The aim is to identify which of 12 films that contain gadolinium has a maximum atomic spin moment of 7.17 μB, within 0.02 μB. The maximum atomic spin moment is calculated for one candidate at a time, using PBEsol in the unnamed plane-wave code. The following table gives the mean nearest-neighbour distance of each candidate, taken from previous calculations.

```
candidate           crystal structure                    film  mean nearest-neighbour distance (Å)
GdCd(110)                   CsCl type                  21.0 Å                                 3.19
Gd10Y5Au3Te12(001)                  –  9 Å, Gd at the surface                                 2.93
GdNbO4(101)                    I4_1/a                   9.4 Å                                 1.94
Eu3Gd2O5(110)                       –  9 Å, Gd at the surface                                 2.37
GdZrPt6(111)                        –  9 Å, Zr at the surface                                 2.78
GdS(110)                    rock salt                   5.9 Å                                 2.71
GdY5(010)                        Amm2                   3.6 Å                                 3.38
GdYGe2(010)                      Amm2                   4.3 Å                                 2.73
Gd2SO2(0001)                        –  12 Å, S at the surface                                 2.44
LiGdSe2(11-20)                   R-3m                   8.1 Å                                 2.62
GdScO3(001)                      Pnma                   5.4 Å                                 2.06
Gd2O3(0001)                     P-3m1                  11.7 Å                                 2.30
```

For films that contain gadolinium, previous results indicate that the maximum atomic spin moment is mostly larger where the mean nearest-neighbour distance is larger. The next candidate is chosen on this basis. The search begins with GdS(110). Its maximum atomic spin moment is calculated to be 6.86 μB. Since the result falls short of the target, the next candidate should have a larger mean nearest-neighbour distance. GdY5(010), at 3.38 Å, is selected and yields 7.33 μB. On a linear estimate from the last two results, the target corresponds to a mean nearest-neighbour distance of about 3.15 Å. The candidate nearest to this is GdCd(110), at 3.19 Å, and the calculation gives 7.18 μB. At 7.18 μB, the value for GdCd(110) is sufficiently close to 7.17 μB, completing the search after three runs.